Question: at which biaxial strain in the (0001) plane does the maximum zone-centre phonon frequency without LO shift of GaSe (R3m) reach 298.65 cm⁻¹, within 1.00 cm⁻¹? We answer this with SevenNet-0+D3(BJ) calculations in SevenNet. Runs can be done at -2, -1, 0, +1 and +2 % and nowhere else. Any answer has to come from one of these settings.

The first run, at 0 %, gives 285.13 cm⁻¹.
This is too low. One run does not show which way to go, so we try +2 % next. It gives 275.29 cm⁻¹.
A straight line through the last two runs reaches the target at about −2.7 %. The nearest available setting is −2 %, which gives 298.13 cm⁻¹.
That is close enough to 298.65 cm⁻¹. We stop after three runs.